**Screening of films that contain oxygen for a prescribed ionisation energy**

The ionisation energy is calculated with LDA in Quantum ESPRESSO for one candidate at a time, until one of 9 films that contain oxygen gives 6.941 eV within 0.100 eV.

The mean nearest-neighbour distance of each candidate is known from earlier calculations and is listed below.

\begin{tabular}{lrrr}
\hline
candidate & crystal structure & film & mean nearest-neighbour distance (Å) \\
\hline
LiAsO3(11-20) & R-3 & 7.2 Å & 1.81 \\
Al2O3(001) & C2/m & 5.4 Å & 1.74 \\
YCoO3(11-20) & R-3c & 5.3 Å & 1.91 \\
MgSiO3(10-11) & R-3 & 11.7 Å & 1.77 \\
TiO2(010) & Pnma & 7.4 Å & 1.80 \\
RbScO2(11-20) & R-3m & 4.8 Å & 2.22 \\
MgZn2O3(100) & C2/m & 13.4 Å & 2.04 \\
Ta2O5(010) & Cmmm & 12.9 Å & 1.92 \\
LiNbO3(0001) & R-3 & 4.6 Å & 1.89 \\
\hline
\end{tabular}

For films that contain oxygen, earlier calculations indicate that the ionisation energy is mostly lower where the mean nearest-neighbour distance is larger. Candidates are selected with this in mind. For LiAsO3(11-20), the first candidate, the ionisation energy comes out as 7.871 eV. Since the value is too high, YCoO3(11-20) is calculated next for its larger mean nearest-neighbour distance of 1.91 Å. The result is 5.205 eV. Since the value is too low, LiNbO3(0001) is calculated next for its smaller mean nearest-neighbour distance of 1.89 Å. The result is 6.940 eV. With three runs made in total, this crystal is identified as the one sought.